Using VASP at the r2SCAN level, we search for the biaxial strain in the (010) plane at which the volume per atom of HfTi2WSi4 (Pm) equals 15.34 Å³ within 0.02 Å³. The set of settings at which runs were possible comprises 0, +1, +2 and +3 % and no others.

We begin at 0 %, which gives 15.04 Å³. The current value is too low. As stretching a crystal usually gives it more volume, the appropriate next setting is +2 %, for which the calculation returned 15.34 Å³. The value thus meets the target of 15.34 Å³ within the stated tolerance, and the search ends here after two runs.